Searching crystals of space group P3m1 for a wanted Fermi velocity

The question is which of 9 crystals of space group P3m1 has a Fermi velocity of 2.917 ×10⁵ m/s, within 0.090 ×10⁵ m/s. It is answered by calculating the Fermi velocity of the candidates one by one, with r2SCAN+rVV10 in VASP. A different method, PBEsol, had been used to relax the crystal structures before these calculations were made. Before the search is started, the mean atomic mass is known for every candidate, as shown below.

| candidate | mean atomic mass (u) |
|---|---|
| VGeSnC | 63.57 |
| FeCoNi | 57.82 |
| ZrMoN2 | 53.80 |
| GaCuSeS | 61.08 |
| HgSiBi2 | 161.66 |
| CrMoN2 | 43.99 |
| NiTeSe | 88.42 |
| TiGeSnC | 62.80 |
| MgSiBi2 | 117.59 |

In earlier results for crystals of space group P3m1, crystals with a higher mean atomic mass mostly showed a higher Fermi velocity. Candidates are therefore picked with this trend in mind.

1. The first candidate is ZrMoN2, for which a Fermi velocity of 2.299 ×10⁵ m/s is obtained.
2. This result is too low, so a crystal with a higher mean atomic mass is chosen next: TiGeSnC, whose mean atomic mass is 62.80 u. It gives 2.887 ×10⁵ m/s.

This result lies within the tolerance, and the search among the crystals is stopped here after two runs.